With PET-MAD-S 1.6 in UPET, the maximum zone-centre phonon frequency without LO shift of 12 crystals that contain arsenic is calculated in turn to find one within 20 cm⁻¹ of 647 cm⁻¹.

Earlier calculations give the bulk modulus of each candidate:

| candidate | structure | bulk modulus (GPa) |
|---|---|---|
| In7Sb2As4P | R3m | 52.37 |
| CsAsTe2 | P4/mbm | 16.60 |
| V2SiAs2S2 | P-6m2 | 95.37 |
| Ga3AsPN | Imm2 | 97.38 |
| Ga4As3F3 | C2 | 46.62 |
| Cs2AgAsBr6 | P4/mmm | 23.91 |
| In6SbAs3N2 | P3m1 | 64.86 |
| Al4SbAs3 | P-43m | 61.54 |
| Ta2Nb4AsP5 | Cm | 167.09 |
| Al3Ga4As4N3 | R3m | 93.64 |
| AlGa2In2As5 | R3m | 60.72 |
| Nb5MoAs3C3 | P3m1 | 200.02 |

Among crystals that contain arsenic, a higher bulk modulus mostly goes with a higher maximum zone-centre phonon frequency without LO shift, according to earlier results. The search uses this.

Calculated first, AlGa2In2As5 gives 370 cm⁻¹. Too low. Moving to a higher bulk modulus, the next candidate is Ta2Nb4AsP5 (167.09 GPa), which yields 389 cm⁻¹. The value is too low, so Nb5MoAs3C3 is tried next for its higher bulk modulus of 200.02 GPa. It gives 628 cm⁻¹. Being close enough to 647 cm⁻¹, this crystal ends the search.